The maximum zone-centre phonon frequency without LO shift of Cu4ICl3 (P-43m) as a function of biaxial strain in the (111) plane

At which biaxial strain in the (111) plane does the maximum zone-centre phonon frequency without LO shift of Cu4ICl3 (P-43m) come to 221.5 cm⁻¹, within 0.8 cm⁻¹? We answer this with calculations using r2SCAN in VASP 6.6.1. Calculations were possible only at -3, -2, -1 and 0 %.

Starting with -3 %, we get 237.4 cm⁻¹. With the first run at an extreme setting and its value too high, every remaining setting lies on one side of it. Of these, we take -2 % next, and it gives 231.8 cm⁻¹. Drawing a straight line through the last two results, we expect the target at about -0.2 %. The nearest setting we can use is 0 %. It gives 221.8 cm⁻¹. That is close enough to the target of 221.5 cm⁻¹, and the search stops after three runs.